Which of 8 crystals of space group P4/mmm that contain aluminium has a volume per atom of 16.11 Å³, within 0.10 Å³? The volume per atom is calculated with r2SCAN in VASP 6.6.1, one candidate at a time. The table below gives the known mean atomic mass of each candidate.

```
candidate	mean atomic mass (u)
Al3Au	69.5
AlRu	64.0
Al2Cu	39.2
Ti3Al5	34.8
GaAlN2	31.2
Al3Cu	36.1
GaAlAs2	61.6
TiAl	37.4
```

Since earlier results for crystals of space group P4/mmm that contain aluminium show a higher mean atomic mass mostly going with a larger volume per atom, the mean atomic mass is used to guide the choice. The first candidate is GaAlN2, and its volume per atom comes out as 8.85 Å³. The result is too low. Turning to a higher mean atomic mass, the next candidate is Al3Au (69.5 u), which gives 16.21 Å³. The search ends here, as this crystal is the one that was looked for.